The search covers 15 films with (100) faces, looking for an ionisation energy of 4.922 eV with a tolerance of 0.100 eV. Each candidate is calculated separately with LDA in GPAW 26.7.0. Before these calculations, the geometries were relaxed with r2SCAN.

Earlier calculations give the band gap of each candidate, listed in the table below.

\begin{tabular}{lrrr}
\hline
candidate & crystal structure & film & band gap (eV) \\
\hline
CdSeO4(100) & Pmn2\_1 & 13.1 Å & 2.025 \\
Zn3TeSeS(100) & Imm2 & 8.1 Å & 1.466 \\
SiO2(100) & P4\_12\_12 & 7.6 Å & 5.758 \\
Cd2TeSe(100) & P4/nmm & 4.2 Å & 0.633 \\
BSbO4(100) & I-4 & 9.6 Å & 2.479 \\
Bi2O3(100) & P2\_1/c & 10.8 Å & 2.359 \\
TlS(100) & I4/mcm & 3.8 Å & 0.994 \\
Si2Sn(100) & I-4m2 & 4.1 Å, H-capped & 1.275 \\
SnPbTeS(100) & Pmmn & 8.7 Å & 0.459 \\
Ga2Te5(100) & I4/m & 11.8 Å & 0.925 \\
Sr2ZrTiO6(100) & I4/m & 11.2 Å & 2.850 \\
GeO2(100) & rutile & 6.6 Å & 2.379 \\
GaIn2SbAs2(100) & Imm2 & 8.6 Å & 0.843 \\
CuBiSeO(100) & P4/nmm & 3.9 Å & 0.350 \\
Ga3Sb2As(100) & I-4m2 & 8.5 Å & 0.401 \\
\hline
\end{tabular}

The choice is guided by earlier results for films with (100) faces: in these, a larger band gap mostly comes with a higher ionisation energy. For SiO2(100), the first candidate, the result is 7.878 eV. The next candidate, Sr2ZrTiO6(100), has a smaller band gap of 2.850 eV, chosen because the last result was too high. Its result is 6.467 eV. Since the result exceeds the target, the next choice is Si2Sn(100), whose band gap of 1.275 eV is smaller. It yields 4.941 eV. With this result the crystal sought is found, and no further candidates are examined.